### Tuning the minimum direct gap of Si7SnC8 (P3m1) through the shear strain between [0001] and [1-100]

My goal was a minimum direct gap of 2.432 eV for Si7SnC8 (P3m1), within 0.005 eV, by adjusting the shear strain between [0001] and [1-100]. I did the calculations in ABINIT at the PBE level. I can't choose the setting freely. The runs can be done at 0, +1.5, +3 and +4.5 % and at no other values.

The first calculation was at 0 %. It came out at 2.534 eV. The value from my first run was too high, and that run had used the last setting available in that direction. That left one side only, so I tried +3 % and got 2.483 eV. I was heading the right way but hadn't reached the target, so I tried +4.5 % next. The result was 2.432 eV. This is close enough to 2.432 eV, and the search ended with that run.